Finding a target minimum direct gap among crystals of space group I-42m

Among 12 crystals of space group I-42m, I searched for one with a minimum direct gap within 0.1 eV of 1.3 eV, calculating the candidates one at a time with optB88-vdW in VASP. I had relaxed the crystal structures with r2SCAN before these calculations. I already had the mean atomic mass for each candidate, as given below.

| candidate | mean atomic mass (u) |
|---|---|
| ZrHf2SnO8 | 58 |
| LaScGa2O6 | 42 |
| Ca2GaAgTe4 | 96 |
| LaLuGa2O6 | 55 |
| KLaHf2O6 | 63 |
| ZrHf2SnSe8 | 100 |
| KLaZr2O6 | 46 |
| Zn2GaAgTe4 | 102 |
| ZrHf2SnS8 | 69 |
| KLaSn2O6 | 51 |
| LaGa2BiO6 | 58 |
| LaYGa2O6 | 46 |

For crystals of space group I-42m, earlier results indicate that a higher mean atomic mass mostly goes with a smaller value of minimum direct gap, and I chose the candidates with this in mind.

1. The first candidate is LaGa2BiO6, and its minimum direct gap comes out as 2.6 eV.
2. Too high, so I looked for a higher mean atomic mass and took ZrHf2SnS8 (69 u). The result is 1.3 eV.

So this is the crystal that the search was meant to find, reached after two runs.